At what biaxial strain in the (0001) plane does ZrHfSeC (R3m) have a strain normal to the plane of 1.655 %, within 0.200 %? This is determined by calculation, using PBEsol in VASP 6.6.1. Only the settings -2.4, -1.2, +1.2 and +2.4 % are available for calculation.

Starting at -1.2 %, the value obtained is 0.855 %. The value so far is too low. Since a crystal that is stretched in a plane usually gets thinner across it, the next setting is -2.4 %, on the side this indicates. It gives 1.758 %. The result is within tolerance of the target of 1.655 %, and the search closes here.